## SiC (P6_3mc): adjusting biaxial strain in the (0001) plane to reach a given mean nearest-neighbour distance

I ask at which biaxial strain in the (0001) plane the mean nearest-neighbour distance of SiC (P6_3mc) reaches 1.899 Å, within 0.001 Å, and answer it with vdW-DF-C09 calculations in SIESTA. The available settings are limited to 0, +0.75, +1.5 and +2.25 %. No other settings can be run.

At +2.25 % the result is 1.911 Å.

Because stretching a crystal usually moves its atoms apart, a value that is too high tells me which side to search. I choose +1.5 % and obtain 1.910 Å.

I keep going the same way, to 0 %, since the last step did not go far enough. It yields 1.899 Å.

This is within the tolerance, so I stop here.

The following table collects the runs I have described, kept in the order I ran them.

\begin{tabular}{lr}
\hline
strain (\%) & mean nearest-neighbour distance (Å) \\
\hline
2.25 & 1.911 \\
1.5 & 1.910 \\
0 & 1.899 \\
\hline
\end{tabular}